At which share of S replaced by Se does the density of HgS (zinc blende) hit 8.047 g/cm³, within 0.020 g/cm³? We find out by running LDA calculations in CP2K. Keep in mind that the calculations can only be done at 0, 25, 50, 75 and 100 %.

At 100 %, the first result is 8.247 g/cm³. Too high at the very first setting, which was already at the edge of the range. So the search can only continue on one side, and 50 % is the next stop. It returns 8.049 g/cm³. Good enough: it is inside the tolerance band around 8.047 g/cm³, so no further runs are needed.